# Finding a crystal with a set elastic constant C13 among crystals that contain silver

Aim: among 11 crystals that contain silver, find one with an elastic constant C13 of 138.95 GPa (tolerance 3.00 GPa). Each candidate is calculated in turn with PET-OMAD-S, using UPET 0.3.1. From previous calculations, the formation energy of each candidate is as follows.

```
candidate   structure  formation energy (eV/atom)
AgPtBi2         P-3m1                      -0.141
InAg3Au3Sn      P-6m2                      -0.081
CdAg2SiSe4      I-42m                      -0.315
Cs2YAgI6       P4/mmm                      -1.333
AgAuSn            R3m                       0.047
InAg9AuSn        P4mm                      -0.039
AgMo           P4/nmm                       0.394
Mg2Cd3Ag3       P-6m2                      -0.154
Al2CuAg         P-6m2                      -0.096
Ag9Pd5           P3m1                       0.004
Rb3Ag3Bi2       P-6m2                       0.145
```

Past results for crystals that contain silver: where the formation energy is higher, the elastic constant C13 is mostly higher too. Choosing candidates on that basis.

Started with InAg3Au3Sn. Its elastic constant C13 comes out at 94.81 GPa.

That is below the target. Moved to a higher formation energy with Rb3Ag3Bi2, at 0.145 eV/atom. Result: 9.95 GPa.

Rb3Ag3Bi2 breaks the rule of thumb, moving away from the target. So the formation energy does not settle the matter by itself. Carrying on. Result below target. Next candidate AgMo, whose formation energy of 0.394 eV/atom is higher. It gives 138.18 GPa.

Match found: this is the crystal that was looked for. Search closed.